Selecting crystals of four elements by median optical transition energy

Among 11 crystals of four elements, one with a median optical transition energy of 7.665 eV within 0.200 eV is sought. PBEsol calculations in VASP treat one candidate at a time. For each candidate, the band gap is known from earlier calculations:

```
candidate           band gap (eV)
ZrGe2SnO6 (P4/mmm)            1.4
K3NaH4S4 (P1)                 3.0
CuCSN (P6_3mc)                1.9
ScAl2Ag3O6 (C2/m)             1.7
ZnCdC2N4 (R-3m)               2.1
Zn3Be2TeS4 (R3m)              1.4
BaHfAs2O8 (P-3m1)             3.7
ZnCu2GeS4 (I-42m)             0.4
Mg4ZnCdO6 (P-3m1)             2.2
LaLuAl2O6 (P-3m1)             3.2
Ba2TaBiO6 (C2/m)              2.4
```

In earlier results for crystals of four elements, those whose band gap is larger mostly have a higher median optical transition energy. The selection follows this rule, restricted to crystals of four elements. ZrGe2SnO6 comes first and gives 4.468 eV. Too low: the search moves to a larger band gap, choosing K3NaH4S4 (3.0 eV). The result is 7.697 eV. This matches the target of 7.665 eV within the tolerance, so the crystal is the one looked for.